## Finding the thickness of a hydrogen-capped film with (10-10) faces that gives C (P6_3/mmc) a chosen ionisation energy

For C (P6_3/mmc), we searched for the thickness of a hydrogen-capped film with (10-10) faces at which the ionisation energy equals 2.978 eV to within 0.030 eV, using PBEsol as implemented in CP2K 2026.2. Runs could be performed only at 4.3, 6.5, 8.7 and 10.8 Å.

The first run, at 6.5 Å, gives 3.164 eV. The value is above the target. Since one run alone cannot tell us which way to go, we tried 8.7 Å next and obtained 2.978 eV. The result falls within the tolerance, which completes the search after two runs.